Among 9 crystals that contain boron, which has a formation energy of −0.336 eV/atom? We accept a deviation of 0.020 eV/atom. The formation energy comes from PBEsol calculations in VASP, one candidate at a time. The mean nearest-neighbour distance of every candidate is known from earlier calculations. The table lists them.

| candidate | structure | mean nearest-neighbour distance (Å) |
|---|---|---|
| B4SbAsP2 | Cm | 2.000 |
| In2B2AsP3 | Pm | 2.144 |
| FeCo2PdB4 | Pm | 1.958 |
| GaB2P3 | P3m1 | 2.018 |
| NiPdB2 | Pmn2_1 | 1.973 |
| YSc2B2N5 | Immm | 1.913 |
| InBP2 | P3m1 | 2.123 |
| GaB3As4 | P-43m | 2.150 |
| InBN2 | R3m | 1.701 |

A guide for crystals that contain boron: when the mean nearest-neighbour distance is larger, the formation energy is mostly higher. Earlier results show this.

The first calculation, for InBP2, gives a formation energy of 0.153 eV/atom. The value is too high. Next comes YSc2B2N5, whose mean nearest-neighbour distance is smaller, at 1.913 Å. It gives −0.491 eV/atom. Assuming a straight line through the last two results, the target lies at a mean nearest-neighbour distance of about 1.964 Å. We pick FeCo2PdB4, whose mean nearest-neighbour distance of 1.958 Å is closest, and get −0.337 eV/atom. This crystal fits. No further candidate is needed.